Our aim was to identify, among 16 crystals that contain nitrogen, a crystal with an effective electron mass of 0.51 mₑ to within 0.02 mₑ. Each candidate's effective electron mass was calculated in turn with r2SCAN in VASP. Previous calculations provide the minimum direct gap for all candidates, which are summarised in the table that follows.

| candidate | structure | minimum direct gap (eV) |
|---|---|---|
| Si3GeSeN4O | P1 | 4.250 |
| B3P2N | Imm2 | 1.390 |
| Al4InN5 | R-3m | 3.846 |
| Al5As2P2N | R3m | 0.414 |
| Ca3MgC4N8 | R-3m | 4.301 |
| Hf3Si3N8 | C2 | 2.255 |
| Ba2NCl | R-3m | 1.262 |
| SrTaNO2 | P4mm | 1.785 |
| AlGaInN3 | Cm | 1.681 |
| KMgScN2 | P-4m2 | 2.764 |
| ScIn2N3 | Cmc2_1 | 2.027 |
| ZnGa2SnN4 | Pm | 0.606 |
| YSc2InN4 | Pmmm | 1.138 |
| Hf3Ge3N8 | P-6 | 2.042 |
| Ga6InN7 | R3m | 1.058 |
| Zn6WMoN8 | Pm | 2.860 |

The selection was guided by the trend seen earlier for crystals that contain nitrogen, in which a larger minimum direct gap mostly comes with a larger effective electron mass.

We began with Zn6WMoN8 and obtained an effective electron mass of 1.49 mₑ. This is too high, so we turned next to a crystal with a smaller minimum direct gap, namely Al5As2P2N, whose minimum direct gap is 0.414 eV. It gave 0.20 mₑ. A linear estimate from the latest two points places the target at a minimum direct gap of about 1.002 eV, and Ga6InN7, whose minimum direct gap of 1.058 eV is closest among those left, gave 0.15 mₑ. Contrary to the trend we had relied on, Ga6InN7 moved the result away from the target, which tells us that more than the minimum direct gap is at work. We went on with the search. As that fell short of the target, Hf3Si3N8 followed, a crystal with a larger minimum direct gap (2.255 eV), and it gave 0.69 mₑ. A straight line through the last two results puts the target at a minimum direct gap of about 1.856 eV. Of the remaining candidates, SrTaNO2 comes nearest with 1.785 eV, and it gave 0.51 mₑ. The search therefore stopped with this crystal as the one being looked for.